The question was at which pressure the lattice parameter a of SiC (P6_3mc) reaches 3.0606 Å, to within 0.0020 Å. I've tried to answer it with Vashishta calculations in LAMMPS 22 Jul 2025. We can run at 0, 3, 6 and 9 GPa, but not at anything in between or beyond those.

At 0 GPa, the starting point, the result was 3.0741 Å. So far the value had come out too high. As pressure usually shortens the lattice parameters, the sensible next step was 6 GPa, and that run gave 3.0496 Å. A linear estimate from the last two points puts the target at roughly 3.3 GPa, so the next run was at 3 GPa, the closest available setting, giving 3.0613 Å. That falls within the tolerance, so no further runs were needed.